Searching crystals of space group I-4m2 for a target c-axis lattice thermal conductivity at 300 K

The question is which of 11 crystals of space group I-4m2 has a c-axis lattice thermal conductivity at 300 K of 22 W/(m K), within 1 W/(m K). We calculate the c-axis lattice thermal conductivity at 300 K one candidate at a time with PET-OMat-S in UPET. We already have the Debye temperature of every candidate from earlier calculations. The table sums it up.

| candidate | elastic Debye temperature (K) |
|---|---|
| GaIn2Bi3 | 147 |
| Ga3In5Sb8 | 196 |
| GaIn2Sb3 | 194 |
| In3SbP2 | 237 |
| GaIn2As3 | 251 |
| Al3As2P | 423 |
| In2BP3 | 354 |
| AlIn2AsP2 | 312 |
| Al3Sb2As | 307 |
| GaIn2P3 | 323 |
| TiSiO4 | 743 |

Among crystals of space group I-4m2, those with a higher Debye temperature mostly have a higher c-axis lattice thermal conductivity at 300 K as well, judging by earlier results. That shapes which candidate we try.

We start with GaIn2As3. Its c-axis lattice thermal conductivity at 300 K is 11 W/(m K).

The result is below target, so a higher Debye temperature is called for. Al3As2P has 423 K and comes out at 36 W/(m K).

The straight line through the two most recent results hits the target at about 327 K in Debye temperature. Nearest remaining is GaIn2P3, at 323 K, giving 31 W/(m K).

That is too high, so we move to a crystal with a lower Debye temperature: Al3Sb2As, at 307 K. It gives 22 W/(m K).

This is the crystal we were looking for, so the search stops after four runs.